We want to find the strain along [0001] under uniaxial stress at which FeNi (R-3m) has a density of 8.511 g/cm³, to within 0.005 g/cm³, using EAM calculations in LAMMPS 22 Jul 2025. Calculations are available only at the following settings: -1, -0.5, 0, +0.5 and +1 %.

A first calculation at 0 % yields 8.461 g/cm³.

With the result too low, we can rely on a simple physical fact: stretching a crystal usually lowers its density. The setting that this suggests next is −0.5 %, and it gives 8.487 g/cm³.

Drawing a straight line through the two most recent results, the target lies at roughly −0.96 %. At the nearest setting, −1 %, the result is 8.512 g/cm³.

With that, the target is met within the tolerance, and the search ends.